## Tuning the density of Si4Ge3SnC2 (Cm) by strain along [001] under uniaxial stress

Aim of this experiment: find the strain along [001] under uniaxial stress that brings the density of Si4Ge3SnC2 (Cm) to 4.315 g/cm³ (tolerance 0.004 g/cm³). Method: GFN1-xTB, as implemented in tblite 0.8.0. No settings other than -2, -1, 0, +1 and +2 % can be used for a run.

We start at 0 % and obtain 4.337 g/cm³. Known from physics: stretching a crystal usually lowers its density. With the current value too high, the search moves to +2 % and obtains 4.294 g/cm³.

Drawing a straight line through the last two results, we expect the target near +1.0 %. The closest setting we can use is +1 %. It gives 4.316 g/cm³. The result is within the tolerance, which completes the search. In total we made three runs.